The target is a mean nearest-neighbour distance of 2.586 Å for Zr2SiGeS2 (P-4m2), with a tolerance of 0.003 Å. The biaxial strain in the (001) plane is varied, and each setting is calculated with PBEsol in CP2K 2026.2. Only the values -1.6, -0.8, 0, +0.8 and +1.6 % can be sampled in the calculations.

The search begins at 0 %, which gives 2.622 Å.

The value so far is too high. We know that stretching a crystal usually moves its atoms apart. The next run therefore used -1.6 %. It gave 2.588 Å. This meets the target of 2.586 Å within the tolerance. The search ends.